At which biaxial strain in the (0001) plane does the mean nearest-neighbour distance of TlBiS2 (R-3m) come to 2.9630 Å? We accept results within 0.0009 Å. The calculations use PET-OMat-S in UPET 0.3.1. Only the following settings are possible for the runs: -0.75, 0, +0.75 and +1.5 %.

At 0 %, the first run gives 2.9519 Å. The value so far is too low. We know that stretching a crystal usually moves its atoms apart. So the next run used +0.75 %. It gave 2.9572 Å. A straight line through the last two runs reaches the target at about +1.57 %. The nearest setting we can use is +1.5 %. It gives 2.9631 Å. This is within the tolerance of the target, so the search ends.